Calculations with PBEsol, performed in VASP 6.6.1, are used to determine the thickness of a film with (110) faces at which the ionisation energy of InSb (zinc blende) equals 4.59 eV to within 0.01 eV. Structural relaxation was carried out beforehand with a different method, r2SCAN. Calculations are available only at the following settings: 7, 9.3, 11.6 and 13.9 Å.

The first run, at 13.9 Å, gives 4.54 eV. The first run lay at the limit of the available settings, and its value is too low. Of the settings left, 11.6 Å is taken next. The result is 4.55 eV.

The direction of the last step was correct, but its size was insufficient. At 7 Å, further along, the result is 4.64 eV. With the target bracketed by the runs at 7 Å and 11.6 Å, the calculation is repeated at 9.3 Å, which lies in between, and gives 4.60 eV. The target of 4.59 eV is thereby met within the tolerance, and the search stops here.